### A wanted band gap among crystals that contain nitrogen

Task: among 8 crystals that contain nitrogen, find one with a band gap of 3.0 eV, within 0.1 eV. The band gap is calculated one candidate at a time with optB88-vdW in CP2K 2026.2. Structures come from an earlier relaxation with rVV10.

Known in advance, the mean atomic mass of each candidate is listed below:

\begin{tabular}{lrr}
\hline
candidate & structure & mean atomic mass (u) \\
\hline
H12C22SN2O2 & P-1 & 9 \\
H4CSN2 & P2\_12\_12 & 10 \\
H4SeCN2 & P2\_12\_12 & 15 \\
GaInAsN & R3m & 68 \\
AlB3N4 & C2/m & 14 \\
GaB2SbN2 & Cm & 40 \\
H4CN2O & P2\_12\_12 & 8 \\
TeH4CN2 & P2\_12\_12 & 21 \\
\hline
\end{tabular}

Earlier results for crystals that contain nitrogen show that a higher mean atomic mass mostly goes with a smaller band gap. This guides the choice.

The first candidate is H4SeCN2. Its band gap comes out as 2.6 eV. Below target, so H4CSN2 is chosen for its lower mean atomic mass of 10 u. It yields 3.0 eV. That matches 3.0 eV within the tolerance, so this is the crystal.